The aim was to find the share of Mg replaced by Ca at which the mean nearest-neighbour distance of MgSe (rock salt) reached 2.97 Å, within 0.01 Å. This was determined by calculations with r2SCAN in VASP 6.6.1. The calculations were restricted to 0, 25, 50, 75 and 100 %, and no other settings were available.

Starting at 0 %, the calculation gave a value of 2.73 Å.

Because the opening run sat at an extreme of the range and its result fell short of the target, the search continued from the one side left open. Setting 50 % was tried next and yielded 2.87 Å.

A linear estimate put the target at approximately 86 %. The closest setting that could be used was 75 %, where the result was 2.92 Å.

The direction of the last step was correct, but the target had not yet been reached. A run at 100 % gave 2.97 Å.

The value was within the tolerance, so the search concluded after four runs.